### Locating a prescribed ionisation energy among films that contain strontium

Target: an ionisation energy of 4.12 eV within 0.10 eV. Candidates: 14 films that contain strontium. Calculations: PBE, GPAW 26.7.0, one at a time.

For each candidate, the band gap is already available from earlier calculations:

| candidate | crystal structure | film | band gap (eV) |
|---|---|---|---|
| SrSnSe2(11-20) | R-3m | 8.8 Å | 1.6 |
| Sr2TiSnO6(100) | I4/m | 5.7 Å | 3.0 |
| Sr3Ca3Ti6Se4O14(100) | – | 8 Å, Se at the surface | 0.9 |
| Sr2ZrTiO6(100) | I4/m | 5.7 Å | 3.6 |
| SrC2(110) | I4/mmm | 11.6 Å | 1.7 |
| SrIn2As2(11-20) | P6_3/mmc | 4.3 Å | 0.6 |
| Ba3SrBi2(100) | Immm | 5.3 Å | 0.2 |
| SrBiBrO2(100) | Cmcm | 8.8 Å | 1.3 |
| Sr2ZrSnO6(100) | I4/m | 11.6 Å | 2.7 |
| NaSrP(10-10) | P-62m | 20.0 Å | 0.6 |
| SrCaH4(100) | Pmn2_1 | 5.6 Å | 3.2 |
| SrTe(001) | – | 13 Å, Sr at the surface | 1.9 |
| SrAgSeF(100) | P4/nmm | 8.4 Å | 0.8 |
| SrCaTeS(11-20) | R3m | 6.6 Å | 1.3 |

Among films that contain strontium, a larger band gap has mostly gone with a higher ionisation energy in earlier results. The choice of candidate follows this trend.

The first candidate is SrTe(001). Its ionisation energy: 4.57 eV. The result exceeds the target. Next: SrSnSe2(11-20), whose band gap is smaller (1.6 eV). Result: 4.09 eV. The target is 4.12 eV, and this crystal meets it. Total: two runs.